This report tracks a search among 8 crystals of four elements for an effective electron mass of 1.7 mₑ within 0.1 mₑ, using PBEsol in the unnamed code, one candidate per run.

The band gap of each candidate is known from earlier calculations:

```
candidate,band gap (eV)
Sc2SiGeO7 (Cm),4.51
CsRbSnCl6 (F-43m),2.52
ZnCd3Se2S2 (Cmm2),0.82
Ti4Pt4Si3Ge (P-43m),0.87
La2YScO6 (P2_1/c),4.15
Ge3TeSeS (Cm),0.33
Mg2CdWO6 (Imm2),1.79
LuScAs2O8 (I-4m2),3.81
```

The choice is guided by earlier results for crystals of four elements: there, a larger band gap mostly means a larger effective electron mass. Starting with Ti4Pt4Si3Ge, we obtain an effective electron mass of 0.5 mₑ. Since the value is too low, we pick La2YScO6, whose band gap is larger at 4.15 eV. The result is 1.5 mₑ. Below target. The next candidate, Sc2SiGeO7, has a larger band gap of 4.51 eV and gives 2.2 mₑ. With all three runs done, the search has not reached its target of 1.7 mₑ. The band gap sought should fall between 4.15 eV and 4.51 eV, as the results and the search rule indicate, but the untried candidates all lie outside that range. The closest value, 1.5 mₑ, belongs to La2YScO6.